The 9 crystals of space group P4/mmm that contain fluorine are searched for a Young's modulus of 16.4 GPa, within 2.0 GPa, by calculating one candidate at a time with SevenNet-0 in SevenNet.

For each candidate, the mean nearest-neighbour distance from earlier calculations is as follows.

```
candidate  mean nearest-neighbour distance (Å)
Tl2BrF                                    3.14
SrCaF4                                    2.44
YHF2                                      2.18
LiAgF2                                    2.32
Sr2SbF                                    2.81
Pb2SbF                                    2.80
Ca2SbF                                    2.65
Cs2SnPbF6                                 2.61
K2ZnCdF6                                  2.26
```

For crystals of space group P4/mmm that contain fluorine, earlier results link a larger mean nearest-neighbour distance mostly to a lower Young's modulus. The search uses this to choose candidates. The first candidate is SrCaF4, with a Young's modulus of 84.8 GPa. Too high, hence a larger mean nearest-neighbour distance. Tl2BrF, at 3.14 Å, gives 17.6 GPa. This crystal meets the target 16.4 GPa within the tolerance and ends the search after two runs.